I ask which of 11 crystals that contain aluminium has an elastic constant C13 of 96.85 GPa, within 3.00 GPa, and calculate the elastic constant C13 for one candidate at a time with LDA in Quantum ESPRESSO 7.5. The following table collects the formation energies of the candidates, taken from earlier calculations.

```
candidate   structure  formation energy (eV/atom)
Al3AsP2          P3m1                       -0.55
Al2AsP          I-42d                       -0.53
Al2SbAs           R3m                       -0.27
Sc2Al3GaN6       P3m1                       -1.57
YSc2AlN4          R3m                       -1.97
ScAlCu2O4       P-3m1                       -2.45
Al5GaN6          P31m                       -1.57
Y2Al3GaN6        P3m1                       -1.34
Al3AsP2         I-4m2                       -0.55
AlB3As2P2         R3m                       -0.14
YScAlN3          P3m1                       -1.85
```

For crystals that contain aluminium, earlier results show that a lower elastic constant C13 mostly comes with a higher formation energy. This guides my choice among the candidates. Beginning with YSc2AlN4, I get 107.78 GPa. The value exceeds the target. Next comes Sc2Al3GaN6, with a higher formation energy of -1.57 eV/atom, and it gives 96.62 GPa. This crystal fits 96.85 GPa, and it ends the search after two runs.